This search looks for the biaxial strain in the (010) plane at which the minimum direct gap of LuScTaNbO8 (P2) hits 3.43 eV to within 0.02 eV, using PBEsol as implemented in VASP. Runs are possible only at 0, +1.5, +3 and +4.5 %.

We start at 0 % and get 3.70 eV. Because the first run already used an extreme setting and its value was too high, the search can only move in one direction. We tried +3 % next, which gives 3.43 eV. The run at +3 % gives 3.43 eV, within tolerance. We needed two runs to get there.